Which of these 10 crystals with the half-Heusler structure has an elastic constant C11 of 223 GPa, give or take 7 GPa? We work through them one by one with PET-OMat-S runs in UPET. From earlier calculations we already know the volume per atom for every candidate. Here they are:

```
candidate  volume per atom (Å³)
CoPtGe                    15.20
BaSrSi                    40.14
YPtBi                     25.59
TiPdSi                    16.89
HfPdGe                    19.28
BaSrGe                    40.97
TiNiGe                    15.12
BaSrSn                    46.77
TaGaPt                    18.56
GaAgSi                    19.02
```

Earlier work on crystals with the half-Heusler structure suggests a rule of thumb: where the volume per atom is larger, the elastic constant C11 is mostly lower. We follow it here.

Starting with GaAgSi: 71 GPa. Below target. Next is TiNiGe, with a smaller volume per atom (15.12 Å³). Result: 238 GPa. From a straight line through the last two results, we'd want a volume per atom near 15.47 Å³. CoPtGe comes nearest (15.20 Å³) and gives 224 GPa. So this crystal is the one the search was after. Done after three runs.